**The strain normal to the plane of InCu3O2 (R-3m) as a function of biaxial strain in the (0001) plane**

For InCu3O2 (R-3m), we need the biaxial strain in the (0001) plane at which its strain normal to the plane comes to 1.87 % within 0.20 %. We find it with PBEsol runs in VASP 6.6.1. Runs can only be done at -1.6, -0.8, +0.8 and +1.6 %.

At +1.6 %, the first result is −1.94 %.

Next comes +0.8 %, chosen because a crystal that is stretched in a plane usually gets thinner across it and the value so far is too low. This run gives −0.95 %.

The linear estimate from the last two runs is about −1.48 %. At −1.6 %, the nearest setting available, the result is 1.83 %.

Since this falls within the tolerance, no further run is needed.